# Setting the volume per atom of WMoSeS3 (P3m1) by varying the biaxial strain in the (0001) plane

The aim is the biaxial strain in the (0001) plane at which WMoSeS3 (P3m1) has a volume per atom of 17.5 Å³, to within 0.1 Å³. Calculations use PBE+D3(BJ) in GPAW. The choice is limited to -3, -1.5, 0, +1.5 and +3 %, since calculations are possible at these settings and at no others.

At 0 %, the first calculation gives 17.9 Å³.

It is known that stretching a crystal usually gives it more volume. Because the current value is too high, the next run used −1.5 % and obtained 17.5 Å³. That result is within the tolerance, and the search stops after two runs.